The question here is at which share of In replaced by Pb the lattice parameter a of In2AsP (P-4m2) reaches 4.3187 Å, within 0.0040 Å. We answer it with PBEsol calculations in VASP. The choice is limited to 0, 6.25, 12.5 and 25 %. Runs at other settings are not possible.

Our starting point is 6.25 %, which gives 4.2515 Å. The result lies below the target, but a single run says nothing about the direction. A second run at 12.5 % gives 4.2706 Å. Drawing a straight line through the last two results, we expect the target at about 28.2 %. The nearest setting we can use is 25 %, and it gives 4.3191 Å. This is within the tolerance, so the search ends here.